**Search for the biaxial strain in the (11-20) plane that gives Au5Sn (R32) a target density**

The biaxial strain in the (11-20) plane is to be found at which Au5Sn (R32) has a density of 16.506 g/cm³, within 0.009 g/cm³. Calculations are done with PET-MAD-S 1.6 in UPET 0.3.1. No settings other than -4.5, -3, -1.5 and 0 % are available for runs.

The search begins at 0 %, which gives 16.403 g/cm³. So far the result is too low. It is known that stretching a crystal usually lowers its density. The next setting was therefore -1.5 %, which gave 16.507 g/cm³. The target is reached within the tolerance, and the search is stopped. Exactly 16.506 g/cm³ would be expected at about -1.49 %, interpolating between runs.